**Screening crystals of space group P1 that contain sulfur for a target lattice parameter a**

We look for a crystal with a lattice parameter a of 6.98 Å, within 0.09 Å, among 12 crystals of space group P1 that contain sulfur. Each candidate is calculated separately with PET-OMat-S+D3(BJ), using UPET.

The table below gives the known mean atomic mass of every candidate.

```
candidate       mean atomic mass (u)
Zn3Cd8HgSe10S2                  89.6
Bi3Sb3Te3Se4S2                 117.0
In4Cu4Te3SeS4                   81.5
GeSeS                           61.2
ZrHfS4                          66.3
Mg5ZnHg2Se4S4                   64.5
SnSeS                           76.6
ZnCdAsPS6                       47.6
In2Cu2TeSeS2                    78.4
In4Sb4Te10SeS                  116.7
Bi6Sb2Te10SeS                  144.2
ZnCd4HgSe5S                     95.2
```

Earlier results for crystals of space group P1 that contain sulfur show that those with a higher mean atomic mass mostly have a larger lattice parameter a. This trend guides the choice of the next candidate.

Starting with Zn3Cd8HgSe10S2, we obtain 8.10 Å. Since the last result is too high, ZnCdAsPS6 is chosen next for its lower mean atomic mass of 47.6 u. The calculation gives 6.13 Å. A straight line through the last two results puts the target at a mean atomic mass of about 65.7 u. Of the candidates left, ZrHfS4 (66.3 u) comes nearest, and it gave 6.76 Å. Joining the last two results with a straight line points to a mean atomic mass of about 72.8 u. Among those still untried, SnSeS (76.6 u) is nearest, and its result is 6.51 Å. Against the rule of thumb, SnSeS gave a value further from the target. The mean atomic mass alone does not decide the outcome, and the search goes on. To raise the value toward the target, we move to a higher mean atomic mass with In4Cu4Te3SeS4, whose mean atomic mass is 81.5 u. Its result is 7.07 Å. That value is close enough to the target of 6.98 Å, so this crystal is the one sought.